Zn5Te4S (R3m): volume per atom against biaxial strain in the (0001) plane

Problem: find the biaxial strain in the (0001) plane at which the volume per atom of Zn5Te4S (R3m) reaches 28.5 Å³ within 0.1 Å³. The volume per atom is calculated with PET-OMat-S in UPET 0.3.1. The set of permitted settings is restricted to -1.2, 0, +1.2 and +2.4 %.

A first calculation at -1.2 % returns 27.2 Å³. The setting +1.2 % is chosen next, since the value so far is too low and stretching a crystal usually gives it more volume. The calculation at +1.2 % gives 28.1 Å³. A straight line through the two most recent runs puts the target at roughly +2.3 %. The next run uses +2.4 %, the closest possible setting, and yields 28.6 Å³. The tolerance is met, and no further runs are needed. The search took three runs.

All runs described above are listed below in the order in which they were made.

| strain (%) | volume per atom (Å³) |
|---|---|
| -1.2 | 27.2 |
| 1.2 | 28.1 |
| 2.4 | 28.6 |